**Searching point defects in crystals that contain aluminium for a wanted substitution energy**

The aim is to find, among 12 point defects in crystals that contain aluminium, one with a substitution energy of 0.85 eV, within 0.07 eV. We calculate the substitution energy for one candidate at a time with PET-OMat-S in UPET. Earlier calculations give the distance to the site's neighbours of each candidate, listed below.

```
candidate	crystal structure	defect	mean distance to neighbours (Å)
Al3Cu2	P-3m1	Ge-doped, +1.6% biaxial strain in the (0001) plane, cell of 45 atoms	2.80
AlGa3O6	R3	Ge-doped, cell of 40 atoms	1.95
Al2Cu	P-3m1	Mn-doped, cell of 27 atoms	2.72
Al5Sb2As2P	Cm	Si-doped, cell of 30 atoms	2.45
AlPt	P2_13	Ga-doped, cell of 32 atoms	2.65
Al2Ga3As2P3	Cm	Ni-doped, cell of 30 atoms	2.28
AlInS3	R32	Ge-doped, cell of 30 atoms	2.59
Al3Ga3PN5	P3m1	Mg-doped, cell of 36 atoms	2.11
TiTaAl4	Amm2	Fe-doped, cell of 36 atoms	2.79
Mg2AlAgTe4	I-42m	Ti-doped, cell of 40 atoms	2.69
Al3Ni2	P-3m1	Ga-doped, cell of 30 atoms	2.68
ZrAl2	P6_3/mmc	In-doped, cell of 36 atoms	2.74
```

The choice is guided by earlier results for point defects in crystals that contain aluminium, where the substitution energy is mostly lower when the distance to the site's neighbours is larger.

First up is Ni-doped Al2Ga3As2P3. Its substitution energy comes out at 2.04 eV. The result is above the target, so the next candidate should have a larger distance to the site's neighbours. Ge-doped AlInS3, with 2.59 Å, comes out at 1.15 eV. A straight line through the last two results puts the target at a distance to the site's neighbours of about 2.69 Å. Of the crystals left, Ti-doped Mg2AlAgTe4 comes nearest (2.69 Å) and gives 0.41 eV. Going by a linear estimate through the last two results, the target needs a distance to the site's neighbours of about 2.63 Å. Next is Ga-doped AlPt, closest at 2.65 Å, which gives 0.86 eV. So this is the crystal we were looking for.